# Which biaxial strain in the (010) plane gives Cd7HgS8 (Cm) the right mean nearest-neighbour distance

We want to find the biaxial strain in the (010) plane at which Cd7HgS8 (Cm) has a mean nearest-neighbour distance of 2.501 Å, give or take 0.004 Å. To get there, we run Stillinger-Weber in LAMMPS 22 Jul 2025. Keep in mind that the choices are -2, -1, 0, +1 and +2 %. We can't do a run at any other setting.

Our first run is at 0 %, and it comes out at 2.527 Å. We know that stretching a crystal usually moves its atoms apart. With the current value too high, the sensible next step is -1 %, and that gives 2.509 Å.

The last step helped but fell short. Going on to -2 %, we get 2.491 Å. So the search ends without a match. The settings -2 % and -1 % sit next to each other and bracket 2.501 Å, yet both miss the tolerance. The best we have is -1 % with 2.509 Å, and interpolating linearly puts the target at roughly -1.4 %.

The table below lists every run described so far, in the order it was made.

| strain (%) | mean nearest-neighbour distance (Å) |
|---|---|
| 0 | 2.527 |
| -1 | 2.509 |
| -2 | 2.491 |